Our goal here is a density of 6.37 g/cm³ for GaInSbN (Pmc2_1), within 0.01 g/cm³. We vary the strain along [001] under uniaxial stress and calculate each setting with PBEsol in the unnamed code. The settings we can actually compute are -2, -1, 0, +1 and +2 %, and that is the full list.

We start at -1 % and get 6.35 g/cm³. Right now we are too low. Here the physics helps: stretching a crystal usually lowers its density. That points us to -2 %, which gives 6.37 g/cm³. Close enough: the result sits within the tolerance, so the search ends here.